## Tuning the density of states near the Fermi level of Si3Ge (R3m) by varying the share of Ge replaced by C

For Si3Ge (R3m), the share of Ge replaced by C was varied to bring the density of states near the Fermi level to 0.20 states/eV per atom, within 0.01 states/eV per atom. Each run was a PBE calculation in CP2K 2026.2. The crystal structures used here had been relaxed beforehand with PBEsol. Runs were possible only at the settings 25, 50, 75 and 100 %, so the calculations were limited to these values.

I started at 50 %, which gave 0.09 states/eV per atom. The value was below the target. Since one run could not show the direction, a second run was made at 75 %, which gave 0.12 states/eV per atom. Moving in the same direction, the next run was made at 100 %, further on than before. It gave 0.20 states/eV per atom. The result was within the tolerance, and the search ended here after three runs.